For Sb2TeSe2 (R3m), a density of 6.01 g/cm³ is targeted, with a tolerance of 0.01 g/cm³. The biaxial strain in the (0001) plane is varied, and each setting is calculated with PBE+D3 in Quantum ESPRESSO 7.5. The search is restricted to -2, -1, 0, +1 and +2 %, since runs are possible at these settings alone.

The search begins at 0 %, which gives 6.11 g/cm³. It is known that stretching a crystal usually lowers its density. With the current value too high, this fixes the side on which the next setting lies. The run at +2 % gave 6.01 g/cm³. This result lies within the tolerance, so the search ends here.